To find the biaxial strain in the (001) plane that gives MnFe2Ni7Pd2 (Pmm2) a maximum atomic spin moment of 3.664 μB (within 0.004 μB), I ran VASP with rMS-RPBEl at several settings. I didn't relax the structures with the method used here. They had been relaxed with PBEsol beforehand. Keep in mind that the settings are limited to -3, -1.5, 0, +1.5 and +3 %.

The starting point was −3 %, which gave 3.579 μB. The first run used a setting at one end of the range, and its value was too low. So only settings on one side are left. Next I tried 0 %. It gives 3.629 μB.

From the last two runs, a linear estimate gives roughly +2.1 %. So I ran +1.5 %, the nearest setting. That gave 3.647 μB. A linear estimate from the last two runs puts the target near +2.9 %. I used +3 %, the closest setting available. The result was 3.662 μB. This lies within the tolerance of the target. The search took four runs.